Looking through crystals of three elements for a given minimum direct gap

We have 11 crystals of three elements and want one whose minimum direct gap is 3.871 eV, give or take 0.080 eV. We calculate the minimum direct gap for one candidate after another with PBE+U in SIESTA. We take the crystal structures as relaxed beforehand with PBE, and compute everything here on top of them.

For each candidate, the mean atomic mass is already known. Here it is:

```
candidate        mean atomic mass (u)
SiGeO4 (Fmmm)                    27.5
ZrSi2O6 (C222)                   27.0
ZrSiO4 (Fmmm)                    30.6
MgPbO3 (R3c)                     55.9
MnCO3 (R-3c)                     23.0
Si2SnO6 (C2)                     30.1
SiGeO4 (Pmn2_1)                  27.5
HfTiO4 (C2/m)                    48.4
MgTiO3 (R3c)                     24.0
ZrGeO3 (Amm2)                    42.4
ZrHf2O6 (Immm)                   60.5
```

Earlier results for crystals of three elements show that those with a higher mean atomic mass mostly have a smaller minimum direct gap. We use that to pick which candidate to try. The first candidate is SiGeO4 (Pmn2_1), which gives 2.338 eV. Too low. We move to a lower mean atomic mass and take MnCO3, whose mean atomic mass is 23.0 u. It gives 4.356 eV. The linear estimate from our last two results points to a mean atomic mass of about 24.1 u. We take MgTiO3, nearest at 24.0 u, and get 3.888 eV. We hit the target with MgTiO3, at 3.888 eV, after three runs.